The question was at which thickness of a film with (110) faces the minimum direct gap of AlAs (zinc blende) reaches 1.49 eV, within 0.01 eV. I answered it with PBEsol calculations in VASP 6.6.1. For the setting itself, the options are limited to 4, 8, 12 and 16.1 Å.

The first run, at 4 Å, gave 2.06 eV.

After the first result came back too high at an end of the range, the search could only go one way. 8 Å was next in line and returned 1.54 eV.

That went the right way but not far enough, so I went further, to 12 Å. It gave 1.48 eV.

That was close enough, so the search ended after three runs.